Selection among crystals that contain barium of a crystal with a prescribed longitudinal speed of sound

Among 9 crystals that contain barium, a crystal is sought whose longitudinal speed of sound is 3.8 km/s, to within 0.1 km/s. For this purpose the longitudinal speed of sound is calculated candidate by candidate with PBE using VASP 6.6.1. Earlier calculations provide the mean nearest-neighbour distance for every candidate. These values are collected in the following table.

| candidate | structure | mean nearest-neighbour distance (Å) |
|---|---|---|
| BaSrHf2O6 | Cmmm | 2.236 |
| BaCd2P2 | P-3m1 | 2.807 |
| Ba2SnO4 | Pbam | 2.280 |
| BaZnSbF | P4/nmm | 2.729 |
| BaTiSO2 | Pm | 2.119 |
| BaMg2Sb2 | P-3m1 | 3.046 |
| BaLiBi | P-6m2 | 3.145 |
| BaSrZr2O6 | Fm-3m | 2.275 |
| BaSrHfTiO6 | F-43m | 2.179 |

In earlier results for crystals that contain barium, the longitudinal speed of sound mostly falls as the mean nearest-neighbour distance rises, a larger mean nearest-neighbour distance going with a lower longitudinal speed of sound. This trend guides the selection.

1. The first candidate is BaSrHfTiO6, for which a longitudinal speed of sound of 6.6 km/s is obtained.
2. Since the value exceeds the target, a candidate with a larger mean nearest-neighbour distance is chosen, namely BaMg2Sb2 (3.046 Å). The calculation yields 4.0 km/s.
3. A linear estimate from the last two results puts the target at a mean nearest-neighbour distance of about 3.113 Å. The closest remaining candidate is BaLiBi (3.145 Å), for which 3.0 km/s is obtained.

The search closes without a crystal being identified. From the values computed so far and from the guiding rule, a mean nearest-neighbour distance between 3.046 Å and 3.145 Å is indicated for the sought crystal. No candidate that remains untried lies within this range. The nearest value, 4.0 km/s, was found for BaMg2Sb2.